To find the strain along [001] under uniaxial stress that gives Fe3Co5 (Pmm2) a mean nearest-neighbour distance of 2.417 Å (within 0.001 Å), we ran a series of PBE calculations in the unnamed plane-wave code. For this question, the choice is limited to -1.5, -0.75, 0, +0.75 and +1.5 %, since those are the only settings at which runs are possible.

Starting at 0 %, we obtain 2.429 Å. The current value is too high, and stretching a crystal usually moves its atoms apart. This points to -0.75 % as the next setting. The run gives 2.423 Å. The last two runs suggest, by a straight line, a setting of about -1.50 %. At -1.5 %, the closest available, the result is 2.418 Å. That meets the target within the tolerance, which ends the search after three runs.